**A target band gap among films with (010) faces**

Task: among 10 films with (010) faces, find one whose band gap is 0.738 eV, within 0.100 eV. The band gap comes from PBEsol calculations in Quantum ESPRESSO, done one at a time. The mean nearest-neighbour distance of each candidate is known from earlier calculations:

| candidate | crystal structure | film | mean nearest-neighbour distance (Å) |
|---|---|---|---|
| IrGe(010) | Pnma | 3.6 Å | 2.42 |
| Pt2SiGe(010) | P2_1/m | 5.5 Å | 2.40 |
| YScN2(010) | C2/m | 8.3 Å | 2.18 |
| Al2GaP2N(010) | – | 12 Å, N at the surface | 2.16 |
| HfTiV2S4(010) | – | 12 Å, Hf at the surface | 2.36 |
| BaCSNCl(010) | P2_1/m | 4.6 Å | 1.94 |
| V2CdO6(010) | C2/m | 3.5 Å | 1.75 |
| ScInN2(010) | Pna2_1 | 10.6 Å | 2.06 |
| Li2AlGaO4(010) | C2/m | 5.7 Å | 1.87 |
| Zn2Cd2TeSe3(010) | Cm | 10.5 Å | 2.49 |

For films with (010) faces, earlier results show that the band gap is mostly smaller where the mean nearest-neighbour distance is larger. This helps in choosing which candidate to try.

The first calculation, for HfTiV2S4(010), gives 0.000 eV.

That is too low, so the next candidate has a smaller mean nearest-neighbour distance: YScN2(010), with 2.18 Å. It gives 0.271 eV.

A straight line through the last two results reaches the target at a mean nearest-neighbour distance near 1.87 Å. Next is Li2AlGaO4(010), closest at 1.87 Å, which gives 3.083 eV.

Joining the last two results by a straight line suggests a mean nearest-neighbour distance of about 2.13 Å. Al2GaP2N(010), at 2.16 Å, is the nearest remaining candidate and gives 0.744 eV.

The result meets the target value 0.738 eV. This crystal is the one sought, found after four runs.